My question here is simple: what biaxial strain in the (010) plane brings the density of TiNi4W (C2/m) to 10.46 g/cm³, give or take 0.02 g/cm³? To find out, I ran PBE calculations in VASP 6.6.1. I could only run the calculations at -2, -1, 0, +1 and +2 %, so the answer has to come from those settings.

I started at 0 % and got 10.40 g/cm³.

So far the value was too low. It is well established that stretching a crystal usually lowers its density, so the next setting to try was −1 %, and it gave 10.47 g/cm³. This falls within the tolerance, and I stopped there.